### Finding a crystal with a wanted band gap among crystals that contain nitrogen

We calculate the band gap of 8 crystals that contain nitrogen with LDA in the unnamed code, one candidate at a time, until one comes within 0.2 eV of 4.5 eV.

The table below lists the shortest interatomic distance of each candidate, taken from earlier calculations.

```
candidate	structure	shortest distance (Å)
AlN	zinc blende	1.880
HfN	rock salt	2.234
BN	wurtzite	1.548
YN	rock salt	2.410
GaN	wurtzite	1.927
Cu3N	Pm-3m	1.860
BN	zinc blende	1.550
GaN	zinc blende	1.929
```

Earlier results for crystals that contain nitrogen show that those with a larger shortest interatomic distance mostly have a smaller band gap. This guides which candidate to try next. For BN (wurtzite), the first candidate, we get 4.9 eV. The result is above the target. Next is BN (zinc blende), whose shortest interatomic distance is larger at 1.550 Å, and it comes out at 4.4 eV. That matches 4.5 eV within the tolerance, so this crystal is the one, found after two runs.